The question is which of 14 crystals of space group C2 has a minimum direct gap of 3.7 eV, within 0.2 eV. The minimum direct gap was calculated for one candidate at a time, with LDA in VASP.

From earlier calculations, the formation energy is already available for all candidates:

```
candidate    formation energy (eV/atom)
LaLuNb2O8                       -3.5778
Li2In2Se3S                      -0.8926
Si11Ge                           0.0018
Si2GeO6                         -2.7350
SnSiO4                          -2.3192
LaScNb2O8                       -3.4759
Si2SnO6                         -2.6200
ZnGe2SnO7                       -1.9015
Si3Ge3N8                        -0.8659
Al2Ag2TeSe3                     -0.4951
TiSi3O8                         -3.1497
MgV2CdO7                        -2.5524
Ga2Cu2Se3S                      -0.5154
TaGaO4                          -2.6063
```

Among crystals of space group C2, a higher formation energy has generally gone together with a smaller minimum direct gap in earlier results. The selection here is guided accordingly. For the first candidate, Ga2Cu2Se3S, the minimum direct gap comes out as 0.4 eV. Too low, so LaScNb2O8 was next, as its formation energy of -3.4759 eV/atom is lower. The result was 3.4 eV. The value is too low. Moving to a lower formation energy, the next candidate was LaLuNb2O8, with -3.5778 eV/atom, and it gave 3.7 eV. With this result, the crystal sought has been found, after three runs.